The question is which of 9 crystals of space group Cm that contain oxygen reaches a band gap of 2.381 eV, within 0.080 eV. Each candidate is calculated in turn, with AM05 in Quantum ESPRESSO 7.5. Before these calculations, the structures had been relaxed with r2SCAN. Known mean atomic mass of the candidates:

```
candidate      mean atomic mass (u)
HfIn4Si2GeO14                 45.03
MgTiO3                        24.03
Ti2SnPb3O9                    65.34
La2SiGeO7                     44.59
Y2SiGeO7                      35.50
Al2SiGeO7                     24.24
HfGa4Si2GeO14                 36.83
In2SiGeO7                     40.21
Zr3Hf3N4O6                    60.07
```

The choice uses a trend seen before in crystals of space group Cm that contain oxygen. Crystals of this kind with a higher mean atomic mass mostly have a smaller band gap.

The search starts with Y2SiGeO7. Result: 4.554 eV. The last result is too high, so the search moves to a higher mean atomic mass. Zr3Hf3N4O6 (60.07 u) gives 2.692 eV. A linear estimate places the target near a mean atomic mass of 64.17 u. The next candidate is Ti2SnPb3O9 (65.34 u), the closest of those remaining, with a result of 2.367 eV. This crystal meets the target. The search is complete.